**Cu5AuSn6 (C2/m): tuning the in-plane stress through the biaxial strain in the (010) plane**

The target is an in-plane stress of -3.746 GPa for Cu5AuSn6 (C2/m), with a tolerance of 0.300 GPa. The setting to be varied is the biaxial strain in the (010) plane. All runs use PBE in VASP 6.6.1. Calculations are available only at the following settings: -3, -1.5, +1.5 and +3 %.

At -1.5 %, the starting point, the value is -1.924 GPa.

So far the result is too high. It is known that more stretching needs more tensile stress. The search therefore moves to -3 %. The value there is -3.871 GPa. This lies within the tolerance of the target, so the search ends.